In this part I wanted to find out at which pressure the density of ScAlO3 (R3c) reaches 4.14 g/cm³, within 0.01 g/cm³. To answer this I ran calculations with PBEsol in GPAW. Runs were possible only at 0, 2.5, 5 and 7.5 GPa, so I had to choose from these values.

I started at 0 GPa and got 4.06 g/cm³.

The value so far was too low. Since pressure raises the density, I moved to 2.5 GPa, which gave 4.12 g/cm³.

I had moved in the right direction but was still short of the target, so my next run was at 5 GPa, further along. The result was 4.17 g/cm³.

So the search ended here. The settings 2.5 GPa and 5 GPa are next to each other, and their results bracket 4.14 g/cm³ without either being close enough. I report 2.5 GPa as the closest, with 4.12 g/cm³. Drawing a straight line between the two results, I estimate that the target would be reached at about 3.5 GPa.